The question is at which pressure the bulk modulus of CdS (wurtzite) reaches 88 GPa, within 1 GPa. I answer it with PBEsol calculations in VASP 6.6.1. The available runs cover 0, 1.5, 3, 4.5 and 6 GPa, with nothing in between.

Starting at 0 GPa, I get a value of 62 GPa. A value below the target came from the very first run, which used an extreme setting. Only the settings on the opposite side are left, and 3 GPa is tried next, giving 75 GPa. Going by a straight line through the last two points, the target lies at about 6.0 GPa. So I take 6 GPa, the nearest setting, which gives 88 GPa. This meets the target 88 GPa within the tolerance, so no further runs are needed.